Goal: find the biaxial strain in the (001) plane at which the density of Si (diamond) reaches 2.40 g/cm³, within 0.01 g/cm³. Calculations with EDIP in LAMMPS 22 Jul 2025. The grid of settings is fixed at -3.6, -2.4, -1.2 and 0 %, so every run has to use one of these.

The starting run, at 0 %, yields 2.33 g/cm³. Current result: too low. Because stretching a crystal usually lowers its density, −2.4 % is the setting to try next. The run gives 2.40 g/cm³. This result is close enough to 2.40 g/cm³, and the search ends.